Goal: among 11 films with (010) faces that contain oxygen, one with an ionisation energy of 4.73 eV, within 0.10 eV. I run PBEsol in VASP on the candidates one after the other. I collected the mean nearest-neighbour distance of the candidates from earlier calculations:

| candidate | crystal structure | film | mean nearest-neighbour distance (Å) |
|---|---|---|---|
| TeO2(010) | P2_12_12_1 | 4.9 Å | 1.8683 |
| HfTiO4(010) | P2_1/m | 7.7 Å | 1.8520 |
| Li2ZnGeO4(010) | C2/m | 4.4 Å | 1.8604 |
| SiGeN2O(010) | Cc | 5.6 Å | 1.6757 |
| Na3BiO4(010) | P2/c | 13.4 Å | 2.1889 |
| K2PdO2(010) | Immm | 10.5 Å | 2.2255 |
| Mg2ZnO3(010) | Immm | 6.3 Å | 2.0988 |
| HfWN2O2(010) | Pc | 5.0 Å | 1.9013 |
| MgZn2CdO4(010) | Cm | 6.6 Å | 1.9374 |
| LaTaO4(010) | Cmc2_1 | 14.7 Å | 2.0202 |
| NbAlO4(010) | P2_12_12 | 4.9 Å | 1.8335 |

Previous results for films with (010) faces that contain oxygen link a larger mean nearest-neighbour distance with a lower ionisation energy in most cases, and I choose the next candidate with that in mind. Starting with SiGeN2O(010), I get an ionisation energy of 6.40 eV. To bring the value down I chose Li2ZnGeO4(010), whose mean nearest-neighbour distance of 1.8604 Å is larger. Its result is 5.49 eV. The last two results point, along a straight line, to a mean nearest-neighbour distance near 2.0147 Å. I ran LaTaO4(010), whose mean nearest-neighbour distance is 2.0202 Å, and got 6.32 eV. With LaTaO4(010) the result got further from the target, so the mean nearest-neighbour distance alone does not decide it. To bring the value down I chose Na3BiO4(010), whose mean nearest-neighbour distance of 2.1889 Å is larger. Its result is 4.74 eV. This is within tolerance, so the search ends here after four runs.